Finding the biaxial strain in the (0001) plane at which TaCrS4 (P-6m2) reaches a chosen density of states near the Fermi level

Using Elk 10.4.9 with LDA, several runs were made to find the biaxial strain in the (0001) plane at which TaCrS4 (P-6m2) has a density of states near the Fermi level of 0.50 states/eV per atom, allowing a difference of 0.01 states/eV per atom. Before these calculations, the crystal structures were relaxed with rev-vdW-DF2, which is another method. It should be kept in mind that runs are possible only at 0, +1.5, +3 and +4.5 %.

A first run is made at 0 %, and it gives 0.43 states/eV per atom. Since the first result was too low and it came from the setting at the very end of the range, the search had to move in the only direction left. This led to +3 %, which gave 0.54 states/eV per atom. The last two results suggest, using a straight line, that the target lies at about +1.9 %. The run at +1.5 %, the nearest available setting, gives 0.48 states/eV per atom. No setting gives a result within the tolerance. The settings +1.5 % and +3 % are next to each other, and the target of 0.50 states/eV per atom falls between their results. Of the two, +1.5 % comes closest with 0.48 states/eV per atom, and a linear interpolation places the target at roughly +2.0 %.